The question here is at which biaxial strain in the (001) plane the strain normal to the plane of Rh (fcc) reaches 0.90 %, within 0.20 %. We answer it with GFN1-xTB calculations in tblite. The available settings for this search are -1.6, -0.8, +0.8 and +1.6 %, so the answer has to be taken from these alone.

Starting at +0.8 %, we obtain −0.75 %.

With the value too low, the choice of the next setting follows from the fact that a crystal that is stretched in a plane usually gets thinner across it. Accordingly, −1.6 % is tried next, and it yields 1.54 %.

A straight line through the last two runs reaches the target at about −0.93 %. The nearest available setting is −0.8 %, which gives 0.77 %.

The result is close enough to the target of 0.90 %, and the search stops after three runs.